At which share of Au replaced by Co does ThAu2 (P6/mmm) have a density of states near the Fermi level of 0.829 states/eV per atom, within 0.040 states/eV per atom? We answer this question with r2SCAN calculations in VASP. For this question, the available settings are 0, 25, 50, 75 and 100 %, and we cannot compute any values in between.

The first run, at 50 %, gives 0.949 states/eV per atom.
This is too high, and one run does not show which way to move, so we make a second run at 25 %. It gives 0.849 states/eV per atom.
The search stops here, with two runs in total, because this value matches 0.829 states/eV per atom closely enough.